## A crystal with the target effective electron mass among crystals that contain nitrogen

I want to find which of 13 crystals that contain nitrogen has an effective electron mass of 0.657 mₑ, within 0.010 mₑ. I calculate the effective electron mass one candidate at a time with PBE in Quantum ESPRESSO 7.5. Below is the minimum direct gap of each candidate, taken from earlier calculations.

| candidate | minimum direct gap (eV) |
|---|---|
| YInN2 (P3m1) | 0.81 |
| Y2ScAlN4 (R3m) | 1.21 |
| Al8P7N (R3m) | 0.77 |
| Al3Ga3In2N8 (Pm) | 1.05 |
| Hf3Ge3N8 (P-6) | 1.51 |
| AlGa2P2N (Imm2) | 0.37 |
| Sc4InN5 (R-3m) | 1.43 |
| Sc3InN4 (C2/m) | 1.45 |
| Y3Al3In2N8 (Cm) | 1.48 |
| Si2PbN4 (Cc) | 0.97 |
| TaAgN2 (R-3m) | 1.24 |
| Si3Ge3N8 (C2) | 2.86 |
| AlInN2O8 (C2) | 3.37 |

I rely on a trend seen in earlier results for crystals that contain nitrogen: those with a larger minimum direct gap mostly have a larger effective electron mass. Starting with Sc4InN5, I obtain an effective electron mass of 0.391 mₑ. To bring the value up I go to a larger minimum direct gap: Si3Ge3N8 at 2.86 eV gives 0.347 mₑ. Si3Ge3N8 did not behave as the rule of thumb predicts and moved the value away from the target. I conclude that the minimum direct gap is not everything and continue. To bring the value up I go to a larger minimum direct gap: AlInN2O8 at 3.37 eV gives 0.651 mₑ. I stopped here, since this crystal fits the target of 0.657 mₑ.